# Search over thickness of a film with (11-20) faces for a target mean nearest-neighbour distance of Si3C (P3m1)

Target: a mean nearest-neighbour distance of 1.976 Å for Si3C (P3m1), within 0.001 Å. Parameter: thickness of a film with (11-20) faces. Method: PET-OMAD-S in UPET. Calculations are available only at the following settings: 5.1, 6.8, 8.4 and 10.1 Å.

The search starts at 10.1 Å, with a result of 1.996 Å.

Run 1 was made at an extreme setting. Its result exceeds the target, which leaves the settings on one side as the only candidates. 6.8 Å follows and yields 1.976 Å. This meets the target of 1.976 Å within the tolerance, and the search stops here.